For LaNbPb2O6 (Amm2), the biaxial strain in the (001) plane giving a minimum direct gap of 2.907 eV within 0.006 eV is located by calculations with PBE in VASP. Runs can be performed at -1.5, -0.75, 0, +0.75 and +1.5 %, and at no other setting.

A first calculation at +1.5 % gives 3.001 eV. The first run used the extreme setting at one end of the available range, and its value was already too high. Only settings on one side of it could therefore bring the value down, and the next run used +0.75 %, which gave 2.969 eV. Linear estimation from the last two runs places the target near −0.70 %. The closest available setting, −0.75 %, gives 2.910 eV. The run at −0.75 % gives 2.910 eV, which meets the target of 2.907 eV. The search took three runs.